# Candidates from crystals of the Cu3Au type with a prescribed density of states near the Fermi level

The aim of this search is to identify, among 9 crystals of the Cu3Au type, one whose density of states near the Fermi level equals 0.729 states/eV per atom to within 0.020 states/eV per atom. Each candidate was calculated individually with FLEUR at the revPBE level. Prior to these calculations, the geometries were optimised with PBE. The table below lists the candidates together with their mean atomic mass, which is known in advance.

\begin{tabular}{lr}
\hline
candidate & mean atomic mass (u) \\
\hline
ZrIr3 & 166.97 \\
Ni3Pt & 92.79 \\
CrIr3 & 157.16 \\
HfIr3 & 188.79 \\
FeIr3 & 158.13 \\
Fe3Co & 56.62 \\
Fe3Pd & 68.49 \\
Fe3Pt & 90.65 \\
TaIr3 & 189.40 \\
\hline
\end{tabular}

Previous results for crystals of the Cu3Au type show a general tendency for the density of states near the Fermi level to be lower when the mean atomic mass is higher, and candidates were chosen with this in mind.

For Fe3Pt, taken first, the result is 1.095 states/eV per atom. Since the result is too high, a candidate with a higher mean atomic mass was selected, namely CrIr3 (157.16 u), which gives 0.727 states/eV per atom. The search thus ends with this crystal, whose value agrees with the target of 0.729 states/eV per atom within the tolerance.